### Finding the pressure that gives LaP (rock salt) a chosen mean nearest-neighbour distance

At which pressure does the mean nearest-neighbour distance of LaP (rock salt) reach 2.97 Å, within 0.01 Å? We answer this with calculations using PBEsol in Quantum ESPRESSO. Only a fixed set of settings is available. These are 0, 2, 4, 6 and 8 GPa.

The first run is at 6 GPa. It gives 2.92 Å.

The last result was too low. The next step follows from the fact that pressure usually brings the atoms closer together. We therefore try 2 GPa. The run gives 2.96 Å. The value lies within the tolerance. We stop after two runs.